A crystal with the wanted Debye temperature among crystals of space group P2_1

Here is how I searched 11 crystals of space group P2_1 for a Debye temperature of 486.73 K, within 10.00 K. The runs used MACE-MPA-0 in MACE 0.3.16, one candidate at a time. These are the known mean atomic masses of the candidates:

| candidate | mean atomic mass (u) |
|---|---|
| SiGeN2O | 28.9 |
| Hf2TeSO2 | 91.4 |
| NiRuSi2 | 54.0 |
| LuNbO4 | 55.3 |
| Al2CuPt | 78.1 |
| TiNbNO3 | 33.8 |
| MgCd2Se2S | 73.2 |
| ZrNbNO3 | 41.0 |
| CoRuSi2 | 54.0 |
| TaVO4 | 49.3 |
| HfNbNO3 | 55.6 |

Earlier results help here. For crystals of space group P2_1, those with a higher mean atomic mass mostly show a lower Debye temperature. So the mean atomic mass guides the search.

I started with LuNbO4, which gave 469.73 K.

That is too low, so I picked a crystal with a lower mean atomic mass: NiRuSi2, at 54.0 u. It gave 492.75 K.

This one fits, so I stopped here.